Calculations with PBEsol in VASP are used to determine the strain along [0001] under uniaxial stress at which the density of LaLuCO (R3m) equals 8.915 g/cm³, within 0.010 g/cm³. The settings at which a calculation may be performed are restricted to -3, -1.5, 0, +1.5 and +3 %.

A first run is made at 0 %, and a value of 8.857 g/cm³ is obtained. It is known that stretching a crystal usually lowers its density. With the current value too low, the setting is therefore moved to −1.5 %, and 8.913 g/cm³ is obtained. The result agrees with the target within the tolerance, so the search is stopped after two runs.